For GaInO3 (Cm) I look for the strain along [001] under uniaxial stress that brings the minimum direct gap to 1.79 eV within 0.01 eV. The runs are rSCAN calculations done in VASP. The structures used here had been relaxed beforehand with PBEsol, not with the method of the calculations themselves. For this question I am restricted to runs at 0, +1, +2 and +3 %.

I start at +2 % and obtain 1.84 eV. That is too high, and one run does not show which way to go, so I make a second run at 0 %. It gives 1.94 eV. A straight line through the last two runs reaches the target at about +3.0 %. The nearest setting available is +3 %, which gives 1.79 eV. This result lies close enough to 1.79 eV, and the search ends after three runs.